**Search for a target minimum direct gap among crystals that contain scandium**

Among 9 crystals that contain scandium, a crystal is sought whose minimum direct gap equals 1.23 eV, within 0.10 eV. Each candidate is calculated in turn with RPBE in SIESTA 5.4.2. Each candidate's formation energy, from earlier calculations, appears in the table below.

```
candidate,structure,formation energy (eV/atom)
KScO2,R-3m,-2.71
Sc3In2N5,C2/m,-1.01
LaSc3O6,R3,-3.37
Sc3InN4,P4/mmm,-1.36
ScN,P6_3/mmc,-1.92
ScAlO3,C2/m,-3.11
Sc4ZnCdO8,F-43m,-2.82
ScGaCu2O4,P-3m1,-1.78
ScAlO3,R3c,-3.10
```

Guided by earlier results for crystals that contain scandium, in which a higher formation energy mostly came with a smaller minimum direct gap, the search picks its candidates accordingly. Calculation begins with Sc4ZnCdO8, which gives 3.02 eV. Since the result exceeds the target, the next candidate is ScGaCu2O4, with a higher formation energy of −1.78 eV/atom. Its result is 1.25 eV. The result matches the target of 1.23 eV within the tolerance, so this is the crystal that was looked for.